Using PET-OMAD-S in UPET, the biaxial strain in the (001) plane is varied until the in-plane stress of Si2As3PO14 (P1) lies within 0.60 GPa of 2.70 GPa. Runs are possible at -2, -1, +1 and +2 % only, so the answer has to be one of these settings.

Starting at −1 %, the calculation gives −3.04 GPa. It is known that more stretching needs more tensile stress. With the current value too low, this points to +2 %, and the result there is 5.49 GPa.

Linear estimation from the last two runs gives about +1.0 %. At +1 %, the closest setting available, the result is 2.81 GPa. Here the target of 2.70 GPa is met within the tolerance, after three runs in total.